Goal: find which of 15 crystals that contain tin has an effective hole mass of 2.0 mₑ, within 0.1 mₑ. We calculate the effective hole mass one candidate at a time with r2SCAN+rVV10 in the unnamed code.

From earlier calculations we already know the band gap for every candidate. Here they are:

<table>
<tr><th>candidate</th><th>band gap (eV)</th></tr>
<tr><td>Ge3Sn5O8 (Imm2)</td><td>0.37</td></tr>
<tr><td>Zr2SiSnO8 (Cmm2)</td><td>3.33</td></tr>
<tr><td>GeSnTeSe (Pm)</td><td>0.58</td></tr>
<tr><td>SnSiO4 (Immm)</td><td>3.13</td></tr>
<tr><td>GeSnO3 (R32)</td><td>0.55</td></tr>
<tr><td>SnPbSeS (Pmc2_1)</td><td>0.75</td></tr>
<tr><td>NbSn2BiO6 (Amm2)</td><td>2.63</td></tr>
<tr><td>SiGe3Sn4O16 (Immm)</td><td>2.12</td></tr>
<tr><td>SnPbO2 (Cmc2_1)</td><td>1.79</td></tr>
<tr><td>Hf3SnPb2O9 (P-3m1)</td><td>2.54</td></tr>
<tr><td>MgZnSn2O4 (P4mm)</td><td>1.57</td></tr>
<tr><td>Si3Ge2SnC6 (P-62m)</td><td>1.40</td></tr>
<tr><td>MgZnSn2O6 (R3)</td><td>2.72</td></tr>
<tr><td>Sc2SnTe4 (R-3m)</td><td>0.47</td></tr>
<tr><td>Cs2Sn2O3 (R-3m)</td><td>1.14</td></tr>
</table>

Earlier results for crystals that contain tin show that those with a larger band gap mostly have a larger effective hole mass, which helps pick the next candidate.

Starting with Si3Ge2SnC6: 0.5 mₑ.

Too low, so we chose Zr2SiSnO8, with a larger band gap of 3.33 eV. It gives 2.0 mₑ.

That settles it: this is the crystal we were looking for.